## Locating the pressure that yields a desired lattice parameter c for Al3B4N7 (Cm)

For Al3B4N7 (Cm), we vary the pressure until the lattice parameter c matches 7.2197 Å to within 0.0040 Å, calculated with r2SCAN+rVV10 in VASP. Runs can be carried out only at 0, 2, 4, 6 and 8 GPa, with no intermediate settings.

We start at 0 GPa and obtain 7.2887 Å. The value obtained so far is too high. It is known that pressure usually shortens the lattice parameters, so the search moves to 4 GPa and obtains 7.2423 Å.

The last two results, joined by a straight line, meet the target at roughly 5.9 GPa. At 6 GPa, the nearest setting, the calculation yields 7.2214 Å. No further adjustment is required, as this result meets the tolerance.